This section searches 11 sheets that contain hafnium for one with an ionisation energy of 6.7 eV, to within 0.1 eV. Candidates are calculated one at a time with r2SCAN+D3(BJ) in VASP 6.6.1. The band gap of each candidate, known from earlier calculations, is listed in the table below.

```
candidate           form  band gap (eV)
HfS2            3 layers           1.56
HfTiSe2S2       3 layers           0.33
ZrHfSe4         2 layers           0.80
Zr2HfTiSe8      2 layers           0.38
HfPtS4      single layer           1.13
HfS3        single layer           1.48
ZrHfTeS3    single layer           0.17
HfTiSe4     single layer           0.21
Hf3Se5S         2 layers           0.98
Hf3SeS5         2 layers           1.45
ZrHfTiS6    single layer           1.07
```

Earlier results for sheets that contain hafnium indicate that a larger band gap mostly goes together with a higher ionisation energy. The choice of candidates was based on this.

For Hf3Se5S, the first candidate, the ionisation energy is 5.9 eV. With the result too low, HfS2 is chosen next for its larger band gap of 1.56 eV. It gives 6.7 eV. With this result the search is complete: this crystal is the one that was looked for, and it took two runs to find it.